We search 10 crystals of space group R3m that contain sulfur for one with a volume per atom of 24.3 Å³, within 0.3 Å³. Each candidate is calculated in turn with SCAN in VASP 6.6.1. For guidance, the table below gives the known mean atomic mass of each candidate.

| candidate | mean atomic mass (u) |
|---|---|
| CdHgSeS | 106.0 |
| Hg2SeS | 128.1 |
| ZnAlPS | 38.8 |
| SnPbSeS | 109.2 |
| Pb5Se4S | 138.4 |
| BaTiS3 | 56.3 |
| CdPbS2 | 95.9 |
| GeSnSeS | 75.6 |
| Cd2SeS | 84.0 |
| Mg2SeS | 39.9 |

Earlier results for crystals of space group R3m that contain sulfur show that those with a higher mean atomic mass mostly have a larger volume per atom. This guides the choice of candidates.

1. Our first choice is Hg2SeS, with a result of 27.4 Å³.
2. Since the value is too high, we move to CdHgSeS, which has a lower mean atomic mass (106.0 u). The result is 27.1 Å³.
3. Too high, so we pick a lower mean atomic mass. For Cd2SeS, with 84.0 u, we get 26.9 Å³.
4. This is too high, so we go to a crystal with a lower mean atomic mass: GeSnSeS, whose mean atomic mass is 75.6 u. It gives 24.4 Å³.

This crystal is the one we were looking for.